Among 9 crystals of space group Amm2, the one sought has an effective electron mass of 0.10 mₑ, allowing 0.02 mₑ. Its effective electron mass is obtained candidate by candidate with r2SCAN in GPAW 26.7.0. Known values of the band gap from earlier calculations are collected for all candidates here.

\begin{tabular}{lr}
\hline
candidate & band gap (eV) \\
\hline
Sr2TiPbO6 & 1.334 \\
Cs2AgAuO2 & 1.669 \\
ZnCd3Te2Se2 & 0.917 \\
Zr3HfS8 & 1.173 \\
AlIn3Sb2P2 & 0.384 \\
Zn3CdSeS3 & 1.592 \\
K3Ta2NbB2O12 & 2.896 \\
K4Ag2AsP & 1.459 \\
K3TaNb2B2O12 & 2.696 \\
\hline
\end{tabular}

Within crystals of space group Amm2, earlier results link a larger band gap to a larger effective electron mass in most cases, which guides the choice of candidates.

1. K4Ag2AsP comes first. Its effective electron mass is 0.40 mₑ.
2. Since the result exceeds the target, ZnCd3Te2Se2 follows, its band gap being smaller at 0.917 eV. The result is 0.10 mₑ.

This crystal matches the target of 0.10 mₑ and is the one that was looked for. The search ends after two runs.